Among 13 crystals with the zinc-blende structure, a crystal with an estimated Vickers hardness of 6.12 GPa (tolerance 0.80 GPa) was sought. Each candidate was calculated in turn with MACE-MPA-0 in MACE.

The table below records the mean nearest-neighbour distance of each candidate, as obtained in earlier calculations.

| candidate | mean nearest-neighbour distance (Å) |
|---|---|
| InAs | 2.6827 |
| GaSb | 2.6860 |
| GaAs | 2.4851 |
| GaN | 1.9649 |
| AlSb | 2.6883 |
| SiGe | 2.4157 |
| AlAs | 2.4762 |
| AlN | 1.9089 |
| GeSn | 2.6447 |
| InSb | 2.8628 |
| BN | 1.5741 |
| InN | 2.1918 |
| SiC | 1.8994 |

Previous results for crystals with the zinc-blende structure had shown that a larger mean nearest-neighbour distance was mostly accompanied by a lower estimated Vickers hardness, and the next pick was based on this.

A first calculation for SiC returned 24.01 GPa. With the result too high, the search moved to a larger mean nearest-neighbour distance: AlAs (2.4762 Å), which gave 5.33 GPa. This crystal satisfied the criterion, and the search was closed.